Adjusting thickness of a film with (100) faces to reach a chosen density of states near the Fermi level in W2Mo (C2/m)

The question was at which thickness of a film with (100) faces the density of states near the Fermi level of W2Mo (C2/m) came to 0.74 states/eV per atom, within 0.02 states/eV per atom. This was answered by PBE calculations in VASP. Runs were possible only at 4.8, 9.5, 14.3 and 19.1 Å.

The series began at 4.8 Å, with a result of 1.86 states/eV per atom. The first run had used a setting at one end of the range, and its result was too high. Only settings on one side were left, so 14.3 Å came next. It gave 0.79 states/eV per atom.

Right direction, too short a step. Continued to 19.1 Å: 0.75 states/eV per atom. That met the target within the tolerance. The search was closed after three runs.